For Si3SnC4 (P-43m), we search for the strain along [111] under uniaxial stress at which the maximum zone-centre phonon frequency without LO shift equals 802 cm⁻¹ within 1 cm⁻¹. All runs use PBEsol in VASP. Only -3.6, -2.4, -1.2 and 0 % are available as settings for the runs.

We start at 0 % and obtain 786 cm⁻¹.

We start at the end of the available settings, and the value comes out too low. The remaining settings all lie on one side, so we take −1.2 % next and find 794 cm⁻¹.

Through the last two results, a straight line hits the target near −2.4 %. At −2.4 %, the nearest setting we can use, we get 802 cm⁻¹.

That is close enough to the target 802 cm⁻¹, and the search ends. It takes three runs in total.

All runs from the steps above appear below, in the order of calculation.

| strain (%) | max. phonon at Γ, no LO shift (cm⁻¹) |
|---|---|
| 0 | 786 |
| −1.2 | 794 |
| −2.4 | 802 |